For AgMo (Cmmm), the biaxial strain in the (001) plane is varied until the volume per atom comes to 16.04 Å³, within 0.03 Å³. The calculations use PBEsol in VASP. Only the settings -1.6, -0.8, 0, +0.8 and +1.6 % are available for runs.

At −1.6 %, the result is 15.46 Å³. The current value is too low. Since stretching a crystal usually gives it more volume, the next run uses −0.8 %, which gives 15.61 Å³. From the last two runs, a linear estimate gives roughly +1.49 %. The closest setting that can be used is +1.6 %. It yields 16.02 Å³. The target of 16.04 Å³ is reached at +1.6 %, with 16.02 Å³, after three runs.